We sought the thickness of a film with (0001) faces at which the mean nearest-neighbour distance of Li3Sb (P6_3/mmc) reached 2.667 Å to within 0.001 Å, using RPBE+D3 calculations in VASP. Only the settings 4.2, 8.3, 12.5 and 16.7 Å were accessible to the calculations.

A first run at 8.3 Å gave 2.661 Å. The result fell short of the target. To find the direction, a second run followed at 4.2 Å, which gave 2.624 Å. The direction was wrong, so we turned to 12.5 Å on the opposite side. This gave 2.666 Å. This was within the tolerance, and the search ended after three runs.